This search covers 9 crystals of space group P2. The target band gap is 3.95 eV, with a tolerance of 0.20 eV. One candidate at a time is calculated with AM05, using SIESTA 5.4.2. Before these calculations, the structures were relaxed with another method. That method was PBEsol.

The mean atomic mass of all candidates is already available. It is listed below.

| candidate | mean atomic mass (u) |
|---|---|
| FeNiW2O8 | 50.85 |
| ZrSiO4 | 30.55 |
| SnSiO4 | 35.13 |
| HfMn3Fe3SiGe5 | 69.39 |
| SiGeO4 | 27.45 |
| HfTaMoSi6 | 69.32 |
| HfSiO4 | 45.10 |
| HfSiGeSnO8 | 43.83 |
| TiSiO4 | 23.32 |

Within crystals of space group P2, crystals with a higher mean atomic mass mostly show a smaller band gap. This comes from earlier results. It guides which candidate we try. The first candidate is SnSiO4. Its band gap comes out at 2.71 eV. This is below the target. A lower mean atomic mass should help. SiGeO4 has a mean atomic mass of 27.45 u, and its result is 4.02 eV. The result lies within the tolerance. So this is the crystal sought.